Worked example: choosing among crystals that contain lithium by band gap

Consider 9 crystals that contain lithium. Using HSE06 in VASP, we calculate the band gap candidate by candidate until one reaches 4.0 eV within 0.1 eV. The calculations were done on structures relaxed beforehand with a separate method, r2SCAN.

We begin with the mean atomic mass, already known for each candidate and collected in the table.

```
candidate      structure  mean atomic mass (u)
LiAlO2              R-3m                 16.48
Na3LiO2            Pn-3m                 17.98
LiScAg2Cl6         Fm-3m                 48.03
Rb3LiO2            Pn-3m                 49.22
Li3Fe3NiO8          R-3m                 25.00
Li2SnTeO6             R3                 35.62
LiZnAs      half-Heusler                 49.08
LiAg2F4           spinel                 42.67
K3LiO2             Pn-3m                 26.04
```

For crystals that contain lithium, earlier results indicate that mean atomic mass and band gap mostly run against each other. A higher mean atomic mass tends to mean a smaller value of band gap, and we let this steer the search.

We start with Li3Fe3NiO8, for which the calculation gives 2.0 eV. That falls short, so we pick a candidate with a lower mean atomic mass, namely LiAlO2 (16.48 u), which yields 8.4 eV. This is too high, so we turn to a crystal with a higher mean atomic mass: Na3LiO2, whose mean atomic mass is 17.98 u. It gives 4.0 eV. The result meets the condition, so this is the crystal sought, found after three runs.